**Adjustment of biaxial strain in the (001) plane to obtain a given density in Cd2TeSe (P-4m2)**

The aim is to find the biaxial strain in the (001) plane for which Cd2TeSe (P-4m2) has a density of 5.594 g/cm³, to within 0.004 g/cm³. Calculations with PBE+SOC, carried out in SIESTA 5.4.2, serve this purpose. Results can be obtained at -2.4, -1.6, -0.8 and 0 %, and at no other settings.

The starting point is 0 %, which gives 5.511 g/cm³. It is known that stretching a crystal usually lowers its density. As the value at this stage is too low, the search proceeds to −0.8 %, which gives 5.536 g/cm³. A straight line through the last two runs reaches the target at about −2.66 %. The nearest available setting is −2.4 %, which gives 5.593 g/cm³. This value lies within the tolerance, and the search concludes.